## Share of Ga replaced by In as a control on the volume per atom of GaAlP2 (R3m)

Our target is a volume per atom of 22.6 Å³ for GaAlP2 (R3m), within 0.1 Å³. We vary the share of Ga replaced by In and calculate each setting with PBE in the unnamed plane-wave code. Runs are available at 0, 33.3, 66.7 and 100 % and at no other setting, so the answer must be one of these.

The first run, at 0 %, gives 20.9 Å³. Our first choice is the setting at one end of the range, and the result is too low. Only one side is left to search. We continue with 66.7 %, which gives 22.6 Å³. This result meets the target within the tolerance, and the search ends.